Using VASP with AM05, the minimum direct gap is calculated for candidates from 9 crystals of space group I-4, one at a time, until one reaches 2.508 eV within 0.200 eV.

The candidates and their volume per atom, as obtained in earlier calculations, are tabulated below.

| candidate | volume per atom (Å³) |
|---|---|
| BeSO4 | 12.2 |
| SiGeO4 | 15.9 |
| Ga2CdTe4 | 32.2 |
| YV2GaO8 | 10.8 |
| ScPS4 | 23.8 |
| ZnAgSbO4 | 16.5 |
| Hf2SiGeO8 | 10.0 |
| BNO4 | 8.1 |
| BPO4 | 10.9 |

Previous results show a tendency, within crystals of space group I-4, for a larger volume per atom to go with a smaller minimum direct gap. This informs the order in which candidates are examined.

1. Starting with YV2GaO8 gives a minimum direct gap of 1.827 eV.
2. The value falls short of the target, so the next candidate should have a smaller volume per atom. BNO4, at 8.1 Å³, gives 6.577 eV.
3. Linear estimate from the last two results: volume per atom about 10.4 Å³. Closest remaining candidate: Hf2SiGeO8, at 10.0 Å³. Result: 4.513 eV.

No crystal meeting the requirement was identified. The results gathered so far, together with the selection rule, indicate a volume per atom in the range 10.0 Å³ to 10.8 Å³. There is no untried candidate in that range. Of the crystals examined, YV2GaO8 came nearest, at 1.827 eV.